## Reaching a set film height in Ge2CO2 (single layer) by changing the biaxial strain in its plane

The question is at which biaxial strain in its plane the film height of Ge2CO2 (single layer) reaches 4.05 Å, within 0.02 Å. We answer it with PET-MAD-S 1.6 calculations in UPET 0.3.1. The settings we can actually compute are -3, -1.5, 0, +1.5 and +3 %, and no others.

The first calculation is at 0 %, and it gives 4.13 Å. This is above the target, and one run is not enough to know which way to move. At -1.5 % the result is 4.21 Å. The linear estimate from the last two runs is about +1.5 %. The nearest setting we can use is +1.5 %: 4.06 Å. That is within the tolerance, so the search stops here.